The question addressed is at which pressure the volume per atom of BaCaHf2O6 (I-42m) comes to 13.529 Å³, within 0.020 Å³. It is answered with r2SCAN+D3(BJ)-ATM calculations in the unnamed code. Runs are possible only at the following settings: 0, 1.5, 3 and 4.5 GPa.

The initial calculation is performed at 0 GPa and yields 13.639 Å³.

Because pressure lowers the volume per atom, and the value so far is too high, the search was moved to 1.5 GPa. A value of 13.518 Å³ was found.

The result is close enough to 13.529 Å³, so the search is ended. In total, two runs were made.